Aim: find among 10 crystals of three elements one whose mean nearest-neighbour distance is 2.597 Å, within 0.030 Å. Candidates are run one by one with PBE in VASP. Known values of mean atomic mass for all candidates:

| candidate | structure | mean atomic mass (u) |
|---|---|---|
| Ta5NbN6 | Cm | 90 |
| PdPt2Se3 | Cmc2_1 | 122 |
| Li2PdH2 | I4/mmm | 24 |
| MgCdS2 | R3m | 50 |
| ScTlGe | half-Heusler | 107 |
| Al2GaAs3 | Cmcm | 58 |
| CuAgSn2 | Pnnm | 102 |
| Sc3BBi | Pm-3m | 71 |
| HfTiC | Cmmm | 79 |
| TiTaCo | P3m1 | 96 |

The choice is steered by earlier results for crystals of three elements, in which mean atomic mass and mean nearest-neighbour distance mostly rise together, a higher mean atomic mass going with a larger mean nearest-neighbour distance.

We begin with Li2PdH2. Its mean nearest-neighbour distance is calculated as 1.795 Å. That is too low, so a crystal with a higher mean atomic mass is next: TiTaCo, whose mean atomic mass is 96 u. It gives 2.612 Å. That is the one. Two runs in all.